To find the biaxial strain in the (0001) plane at which Na3LiICl3 (R3m) had a minimum direct gap of 3.398 eV, within 0.010 eV, a series of r2SCAN+rVV10 calculations was run in VASP 6.6.1. The crystal structures had been relaxed with PBEsol before these calculations were made. Only the settings -1, 0, +1 and +2 % were available for the runs.

Starting at 0 %, the first result was 3.477 eV.

The value lay above the target, but one run did not indicate the direction of change. A second run at −1 % gave 3.402 eV. This was within the tolerance, and the search ended there.